# Finding the biaxial strain in the (001) plane that gives MnHgTe2 (P-4m2) a set density

The density of MnHgTe2 (P-4m2) depends on the biaxial strain in the (001) plane. We look for the setting that gives 6.349 g/cm³, within 0.006 g/cm³. Each run uses PBE in VASP 6.6.1. We can run the calculation only at -1.5, -0.75, 0, +0.75 and +1.5 %.

The first run, at 0 %, gives 6.330 g/cm³.

Our current result is too low. Because stretching a crystal usually lowers its density, we choose -1.5 % next. That run gives 6.393 g/cm³.

A straight line through the last two runs reaches the target at about -0.45 %. The nearest available setting is -0.75 %. It gives 6.360 g/cm³.

The search ends without a match. Results for -0.75 % and 0 % bracket the target of 6.349 g/cm³, but both miss the tolerance. We report -0.75 % as the closest, at 6.360 g/cm³. Linear interpolation puts the target near -0.47 %.

For reference, the table collects all runs in order.

| strain (%) | density (g/cm³) |
|---|---|
| 0 | 6.330 |
| -1.5 | 6.393 |
| -0.75 | 6.360 |